We sought the share of Ni replaced by Al at which the volume per atom of Ni (fcc) reaches 10.90 Å³, within 0.10 Å³. The volume per atom was calculated with MACE-MPA-0 in MACE. Only 0, 25, 50, 75 and 100 % are available as settings for the runs.

The first run, at 75 %, gives 13.78 Å³.

The value exceeds the target. A second run at 100 % gives 16.47 Å³.

The linear estimate is 48 %. The nearest setting we can use is 50 %. It gives 12.00 Å³.

The step was in the right direction but too short. A run at 25 % gives 11.29 Å³.

A straight line through the last two runs points to about 11 %. The run at 0 %, the nearest setting, gives 10.92 Å³.

The search ends at 0 %, which gives 10.92 Å³. This took five runs.

The following table gives every run, in the order in which it was carried out.

```
share replaced (%),volume per atom (Å³)
75,13.78
100,16.47
50,12.00
25,11.29
0,10.92
```